How the share of Ge replaced by Si can bring Ge (diamond) to a wanted volume per atom

Using GPAW with PW91, runs at several settings were made to find the share of Ge replaced by Si at which the volume per atom of Ge (diamond) is 22.979 Å³, within 0.300 Å³. Only the settings 0, 37.5, 50, 75 and 100 % were available for the runs.

I started with a run at 100 %, which gives 20.471 Å³. A value below the target was obtained in the first run, which used a setting at one end of the range. The search is therefore continued on the one remaining side, with 75 %. The result is 21.222 Å³. According to a straight line through the last two points, the target lies at about 17 %. The nearest setting that can be used is 0 %, which gives 23.922 Å³. A linear estimate from the last two runs puts the target near 26 %, so I chose the nearest available setting, 37.5 %, where the result is 22.469 Å³. Neither 0 % nor 37.5 % meets the tolerance, although the target of 22.979 Å³ lies between their results and the two settings are neighbours. The closest result is 22.469 Å³, from 37.5 %. Drawing a straight line between both results gives about 24 % for the target.

To give a complete picture, the runs are set out below in the same order in which they were made.

| share replaced (%) | volume per atom (Å³) |
|---|---|
| 100 | 20.471 |
| 75 | 21.222 |
| 0 | 23.922 |
| 37.5 | 22.469 |